## Biaxial strain in its plane required for a target minimum direct gap in As4P3I3 (single layer)

The question here is at which biaxial strain in its plane the minimum direct gap of As4P3I3 (single layer) reaches 0.358 eV, within 0.010 eV. Calculations with PBE in VASP are used to answer it. The available settings are limited to 0, +1, +2 and +4 %, and no runs are possible between or beyond them.

At +1 %, the first calculation gives 0.407 eV. The value is too high, and a single run does not indicate the direction. A second run at 0 % therefore follows, and it gives 0.474 eV.

A straight line through the last two runs reaches the target at about +1.7 %. The nearest available setting is +2 %, which gives 0.352 eV. The value falls within the tolerance of the target, which completes the search in three runs.